# Searching over the pressure for a wanted lattice parameter a in In2TeS (R-3m)

The target for In2TeS (R-3m) is a lattice parameter a of 4.2112 Å, within 0.0020 Å. The setting to find is the pressure, and PBE calculations in VASP 6.6.1 are used for it. Calculations can be done at 0, 0.5, 1 and 1.5 GPa and at no other setting.

A first run at 1 GPa comes out at 4.2224 Å. The value so far is too high. Since pressure usually shortens the lattice parameters, the next setting to try is 1.5 GPa. It gives 4.2109 Å. Close enough to the target of 4.2112 Å. The search ends after two runs.